**Screening of crystals of space group P4mm for a target minimum direct gap**

This search looked for a crystal among 12 crystals of space group P4mm with a minimum direct gap of 2.56 eV, within 0.08 eV. The minimum direct gap was computed one candidate at a time, with rVV10 in the unnamed code.

The table below lists the formation energy of each candidate, taken from earlier calculations.

```
candidate  formation energy (eV/atom)
CdSn3O4                       -1.2628
ZnPbO2                        -1.1721
Ca2TiSnO6                     -2.7882
ZnSnO2                        -1.2568
Sr2GeSnF8                     -3.1907
Ca2GeSnF8                     -3.1132
SnPbO2                        -1.3534
GeSn3O4                       -1.3760
GeSnO2                        -1.3187
ZnGeO2                        -1.1392
MgSnO2                        -1.9083
ZnSn3O4                       -1.3478
```

Earlier results for crystals of space group P4mm showed that those with a higher formation energy mostly had a smaller minimum direct gap, and this was used to guide the choice of candidates.

The search began with SnPbO2. Its minimum direct gap came out as 1.87 eV.

Since the result was below the target, I moved to a lower formation energy and took MgSnO2 (-1.9083 eV/atom). This gave 1.98 eV.

To bring the value up, a candidate with a lower formation energy was needed. The choice was Ca2TiSnO6, at -2.7882 eV/atom, and its result was 2.59 eV.

This was the crystal that was being looked for, so the search ended.